Tuning the lattice parameter c of SiTeO4 (Cmmm) by pressure

The aim is to find the pressure that brings the lattice parameter c of SiTeO4 (Cmmm) to 2.9111 Å, to within 0.0050 Å. Calculations use PBE in GPAW. We can run at 0, 10, 15 and 20 GPa only.

First, at 0 GPa: 2.9833 Å. So far the result is too high. Given that pressure usually shortens the lattice parameters, 15 GPa is the natural next step, and it gives 2.9091 Å.

After two runs, 15 GPa gives 2.9091 Å, which meets the target of 2.9111 Å. Exactly 2.9111 Å should lie near 14.60 GPa, by interpolation between the runs.